Our question concerns GaInP2 (R3m): for which biaxial strain in the (0001) plane is its maximum zone-centre phonon frequency without LO shift equal to 344.10 cm⁻¹, within a tolerance of 0.80 cm⁻¹? We answer it by calculation, using UPET with PET-OMAD-S. It should be kept in mind that runs are possible at -2, -1, 0, +1 and +2 % and at no other settings.

At +2 %, the calculated value is 338.63 cm⁻¹.

With the first run at an end of the range and its result too low, the remaining candidates lie on one side. +1 % is run next and gives 341.41 cm⁻¹.

The last two runs define a straight line, which crosses the target at approximately 0.0 %. At the nearest available setting, 0 %, we obtain 344.48 cm⁻¹.

The value agrees with the target of 344.10 cm⁻¹ within the tolerance, which concludes the search after three runs.

The table below lists all the runs described above, in the order in which they were carried out.

```
strain (%)  max. phonon at Γ, no LO shift (cm⁻¹)
2                                         338.63
1                                         341.41
0                                         344.48
```